Search over biaxial strain in the (0001) plane for a target minimum optical phonon frequency in CaGaGeH (P3m1)

This section determines the biaxial strain in the (0001) plane that gives CaGaGeH (P3m1) a minimum optical phonon frequency of 129.6 cm⁻¹, within 0.6 cm⁻¹, from PBE calculations in GPAW 26.7.0. The available settings are limited to -1, 0, +1 and +2 %.

Our starting point is +2 %, with a result of 125.3 cm⁻¹. The result at the extreme setting lies below the target, which leaves settings on a single side. Of these, 0 % is the next to run, and it returns 133.8 cm⁻¹. From a straight line through the two most recent runs, the target lies at roughly +1.0 %. At +1 %, the closest available setting, we find 129.7 cm⁻¹. This satisfies the tolerance, and the search concludes.

The table that follows gives each run described above, in chronological order.

```
strain (%)	min. optical phonon at Γ (cm⁻¹)
2	125.3
0	133.8
1	129.7
```